Adjusting strain along [0001] under uniaxial stress to reach a target minimum direct gap in Cs2PtC2 (P-3m1)

Target: a minimum direct gap of 1.66 eV for Cs2PtC2 (P-3m1), within 0.02 eV. Setting varied: strain along [0001] under uniaxial stress. Method: PBEsol in SIESTA. For this question, the choice is limited to 0, +1.5, +3 and +4.5 %, since those are the only settings at which runs are possible.

We start at 0 %. This gives 1.27 eV. We began at the edge of the range of settings, and the value fell short. The search can only continue on the remaining side, and the next candidate is +1.5 %, giving 1.40 eV. Drawing a straight line through the last two results, the target falls at about +4.5 %. The nearest setting we can use is +4.5 %. It gives 1.67 eV. This falls inside the tolerance, so no further runs are needed. In total the search took three runs.

The runs described above are listed here in the order in which they were carried out.

| strain (%) | minimum direct gap (eV) |
|---|---|
| 0 | 1.27 |
| 1.5 | 1.40 |
| 4.5 | 1.67 |